Using r2SCAN in the unnamed code, I looked for the pressure that brings the volume per atom of CuAu2Sn3 (R-3c) to 21.30 Å³, to within 0.05 Å³. I should say that runs are possible at 0, 1.5, 3 and 4.5 GPa and at nothing in between.

Starting at 4.5 GPa, the result was 20.66 Å³. Up to now the value is too low. It is known that pressure lowers the volume per atom. Following that, the search moves on to 1.5 GPa, where the result is 21.27 Å³. With 21.27 Å³ at 1.5 GPa, the target is met. In all, this took two runs.